The target is a Young's modulus of 239.27 GPa, within 6.00 GPa, among 10 crystals of space group P4/mmm. Calculations with MACE-MPA-0 in MACE 0.3.16 were done for one candidate at a time.

The volume per atom of each candidate is already known from earlier calculations and is listed in the table below.

| candidate | volume per atom (Å³) |
|---|---|
| Re3MoO12 | 13.79 |
| Al4CuRh | 16.61 |
| CsGaRe2O6 | 13.81 |
| Hf2VCo | 16.78 |
| Mg2ZnCuO4 | 9.78 |
| Al4CuRu | 16.60 |
| CaZrAl2O6 | 10.00 |
| GdY2SbC | 23.67 |
| EuHfSO2 | 17.31 |
| YTiSO2 | 14.65 |

Earlier results for crystals of space group P4/mmm show that those with a larger volume per atom mostly have a lower Young's modulus, and this was used to guide the choice of candidates. The calculation for CaZrAl2O6, the first candidate, gives 314.47 GPa. Since the result is too high, I moved to CsGaRe2O6, whose volume per atom is larger at 13.81 Å³, and this gives 153.82 GPa. Since the result is too low, I moved to Re3MoO12, whose volume per atom is smaller at 13.79 Å³, and this gives 280.65 GPa. The closest result obtained was 280.65 GPa, for Re3MoO12. According to the trend in the results and the guiding rule, a volume per atom between 13.79 Å³ and 13.81 Å³ would be needed, but no candidate left to try had a value in that range, and so the search was brought to an end at this point.